Sought: the strain along [0001] under uniaxial stress that gives MgZn2CdS4 (P3m1) a minimum direct gap of 2.995 eV, within 0.010 eV. All runs were made with GLLB-SC in GPAW. The geometries were taken from an earlier relaxation with PBEsol. No settings other than -3, -1.5, 0, +1.5 and +3 % were considered in the calculations.

First, a run at 0 % is performed, giving 3.159 eV. The result lies above the target. To find the direction, a second run is performed at -3 %, which yields 3.229 eV. The search is turned to the other side, to +3 %, because the last step went the wrong way. The result is 3.001 eV. This value lies within the tolerance, so the search was concluded after three runs.